There are 9 films that contain oxygen to choose from. We want one with an electron affinity of 6.3 eV, give or take 0.2 eV. We calculate one candidate at a time with vdW-DF-cx in SIESTA.

We already have the band gap for each candidate from earlier calculations. Here they are.

| candidate | crystal structure | film | band gap (eV) |
|---|---|---|---|
| ZrO2(010) | P2_1/c | 10.5 Å | 2.257 |
| ZnO(001) | rock salt | 19.2 Å | 1.000 |
| HfO2(100) | P4_2/nmc | 5.3 Å | 2.659 |
| TiSiO4(010) | Cmmm | 9.4 Å | 0.601 |
| SnO2(001) | rutile | 8.0 Å | 0.257 |
| Ta2O5(010) | Cmmm | 19.5 Å | 0.880 |
| KCaCO3F(11-20) | P-6m2 | 12.9 Å | 4.355 |
| SiGeO4(010) | Cmmm | 12.4 Å | 1.849 |
| TiO2(100) | C2/m | 17.6 Å | 2.748 |

For films that contain oxygen, earlier results show that the band gap and the electron affinity mostly move in opposite ways. So a larger band gap points to a smaller electron affinity. I chose candidates with this in mind.

The search begins with SiGeO4(010). Its electron affinity is 6.0 eV. This is too low. So we pick a crystal with a smaller band gap: ZnO(001), with 1.000 eV. It gives 3.9 eV. For ZnO(001), the result went the wrong way. The rule of thumb does not hold here. The band gap alone does not decide the result. The search goes on. Since the result is too low, we look for a smaller band gap. SnO2(001) has 0.257 eV. Its result is 6.2 eV. SnO2(001) gives 6.2 eV, which is close enough to 6.3 eV. The search is finished after three runs.